## Screening crystals that contain arsenic by maximum atomic spin moment

Among 10 crystals that contain arsenic, one with a maximum atomic spin moment of 2.9 μB, within 0.1 μB, is wanted. The calculations are done with PBE in GPAW, candidate by candidate. The crystal structures were relaxed beforehand with PBEsol, a different method from the one used for these calculations. The table below collects the density of states near the Fermi level of the candidates, taken from earlier calculations.

| candidate | structure | DOS within 0.2 eV of the Fermi level (states/eV per atom) |
|---|---|---|
| CrNiAs | P-62m | 0.53 |
| Mn2AgAuAs2 | P-4m2 | 0.44 |
| LiMnAs | P4/nmm | 0.40 |
| Mn2Au2SbAs | P4mm | 0.51 |
| ScV3As5 | P-62m | 0.80 |
| MnCrAsP | P3m1 | 0.77 |
| Fe2AsBr | P-6m2 | 0.89 |
| CoAuAs | P-62m | 1.01 |
| Mn2CuAgAs2 | P-4m2 | 0.56 |
| MnAs | NiAs type | 0.70 |

Earlier results for crystals that contain arsenic show that those with a higher density of states near the Fermi level mostly have a smaller maximum atomic spin moment. We use this to guide the choice of the next candidate.

1. We begin with Mn2Au2SbAs. Its maximum atomic spin moment comes out as 3.5 μB.
2. Too high. The next choice is MnAs, with a higher density of states near the Fermi level of 0.70 states/eV per atom, and it yields 2.5 μB.
3. Drawing a straight line through the previous two points, the target should be near a density of states near the Fermi level of 0.62 states/eV per atom. The nearest remaining candidate is Mn2CuAgAs2, at 0.56 states/eV per atom, which gives 3.1 μB.

The search ends without finding the crystal. As the rule guiding the search and the results so far suggest, its density of states near the Fermi level should be between 0.56 states/eV per atom and 0.70 states/eV per atom. No candidate that has not yet been tried lies in this interval. Of the crystals computed, Mn2CuAgAs2 gave the closest value, 3.1 μB.